Finding the biaxial strain in the (001) plane that gives HfPt2SnSe8 (P2/m) a wanted in-plane stress

We determine the biaxial strain in the (001) plane for which the in-plane stress of HfPt2SnSe8 (P2/m) equals -0.94 GPa within 0.20 GPa, and we do so by running rev-vdW-DF2 calculations in VASP. For this question, the available settings are -1.5, -0.75, +0.75 and +1.5 %, and we cannot compute any values in between.

The first run, at -1.5 %, gives -1.93 GPa. The current value is too low, and more stretching needs more tensile stress. The next setting is therefore +0.75 %. It returns 0.84 GPa. Drawing a straight line through the last two results, we place the target at about -0.70 %. At -0.75 %, the nearest setting we can use, the result is -0.97 GPa. The result falls within the tolerance, so no further run is needed.